## Going through crystals that contain gallium to match a net spin moment per atom

The goal is to find, among 9 crystals that contain gallium, one with a net spin moment per atom of 3.79 μB to within 0.10 μB. We compute the net spin moment per atom candidate by candidate, using rSCAN in VASP. Before any of these calculations, the crystal structures had been relaxed with PBEsol, which is another method. We can write down the density of states near the Fermi level for each candidate, since earlier calculations already give it:

| candidate | structure | DOS within 0.2 eV of the Fermi level (states/eV per atom) |
|---|---|---|
| GdGa | CsCl type | 0.437 |
| GdGa | Cmcm | 0.669 |
| Mn3GaCo3Ge | P4mm | 0.795 |
| Mn4AlGa3 | Pmmm | 0.427 |
| VGa3 | Pm-3n | 0.549 |
| Mn3Ga | I4/mmm | 0.552 |
| AlGaCoPd | P4mm | 0.311 |
| GdGa | R-3m | 0.649 |
| Mn6GaSnC2 | P4/mmm | 0.721 |

Here is what guides the choice: among crystals that contain gallium, a higher density of states near the Fermi level mostly goes with a larger net spin moment per atom, going by earlier results.

1. We start with GdGa (R-3m), whose net spin moment per atom comes out as 3.64 μB.
2. Below the target. Next is GdGa (Cmcm), whose density of states near the Fermi level is higher at 0.669 states/eV per atom, giving 3.79 μB.

So the search is over, since this crystal is the one being looked for.